We searched 14 crystals that contain aluminium for one with a band gap of 0.591 eV, within 0.100 eV. Each candidate was calculated in turn with PBEsol in VASP.

Earlier calculations give the mean nearest-neighbour distance of every candidate. These values are listed below.

| candidate | mean nearest-neighbour distance (Å) |
|---|---|
| HfAl2PbO6 (R32) | 1.9677 |
| Sc3Al4GaN8 (Cm) | 1.9328 |
| NbAlO4 (P-42_1m) | 1.8834 |
| AlSbSe2O2 (Cmmm) | 2.1269 |
| LuAl2InO6 (R3) | 1.9339 |
| ZnAl4Ag2Pd (Amm2) | 2.6290 |
| AlBiO3 (R-3c) | 2.0029 |
| Hf2AlPt (Pmmm) | 2.8592 |
| Al4NiRhRu2 (Pmm2) | 2.5198 |
| TiNbAl2Co2Pt2 (Pmmm) | 2.6130 |
| ScAlIn2O6 (P-6m2) | 2.0029 |
| TaNbAl2Pb4O12 (I4/mmm) | 2.0817 |
| Al4AsN3 (Amm2) | 1.9746 |
| Al4BSb3As2 (Cm) | 2.3836 |

We guided the choice by a trend seen in earlier results for crystals that contain aluminium. Those with a larger mean nearest-neighbour distance mostly show a smaller band gap.

The first candidate is Al4NiRhRu2. Its band gap is 0.000 eV. To raise the result, we chose Al4BSb3As2, whose mean nearest-neighbour distance is smaller (2.3836 Å). This gives 0.588 eV. Its value matches 0.591 eV within the tolerance, so this crystal is the one we looked for.